I look for a band gap of 1.4 eV, within 0.1 eV, among 9 crystals that contain tin. Each candidate is calculated separately with PBE in SIESTA. I relaxed all crystal structures with PBEsol before these calculations. I already have the mean atomic mass for each candidate. It is listed here:

| candidate | structure | mean atomic mass (u) |
|---|---|---|
| ZrTi2SnO8 | Pmm2 | 36.1 |
| FePdSn4 | I422 | 106.2 |
| SnBiSbS4 | I-4m2 | 82.5 |
| La2CdSnO6 | P2_1/c | 60.5 |
| Sr2TiSnO6 | Pmm2 | 43.8 |
| Ba2TaSnO6 | P4/mmm | 67.0 |
| TaGeSnC | P3m1 | 96.1 |
| MgZnSn2O6 | R3 | 42.3 |
| HfSi2SnO8 | Pmmm | 40.1 |

Among crystals that contain tin, a higher mean atomic mass has mostly gone with a smaller band gap in earlier results. This guides my choice.

I begin with SnBiSbS4 and get a band gap of 0.0 eV. Below target. The next choice is Sr2TiSnO6, with a lower mean atomic mass of 43.8 u, giving 2.2 eV. A straight line through the last two results puts the target at a mean atomic mass of about 57.9 u. Of those left, La2CdSnO6 comes nearest, at 60.5 u. It gives 1.4 eV. That matches 1.4 eV, so the search ends here.